**Finding a crystal with the required ionisation energy among films that contain silver**

Find which of 10 films that contain silver has an ionisation energy within 0.1 eV of 5.2 eV. Each candidate is calculated in turn, using PBE in VASP. All structures were first relaxed using PBEsol. The following table lists the band gap for each candidate, taken from earlier calculations.

| candidate | crystal structure | film | band gap (eV) |
|---|---|---|---|
| RbHfAgTe3(010) | P2_1/m | 8.3 Å | 1.2 |
| AgHF2(11-20) | R-3m | 7.4 Å | 1.9 |
| AlAgTe2(11-20) | P3m1 | 6.6 Å | 0.5 |
| YAgTe2(100) | P-42_1m | 17.3 Å | 0.7 |
| LiAg2Br3(100) | Cmmm | 8.4 Å | 1.0 |
| K2AgF3(110) | – | 11 Å, Ag at the surface | 2.0 |
| AgBr(11-20) | wurtzite | 13.1 Å | 1.6 |
| AgBiS2(11-20) | R-3m | 8.0 Å | 0.8 |
| CuAgSnSe3(010) | Cm | 6.2 Å | 0.2 |
| AgGaS2(110) | I-42d | 8.0 Å | 1.7 |

Among films that contain silver, a larger band gap has mostly gone with a higher ionisation energy in earlier results, and we use this to choose. The first candidate is AgBr(11-20). Its ionisation energy comes out at 6.1 eV. The value is too high. Moving to a smaller band gap, YAgTe2(100) (0.7 eV) gives 5.2 eV. We have found the crystal matching 5.2 eV, after two runs.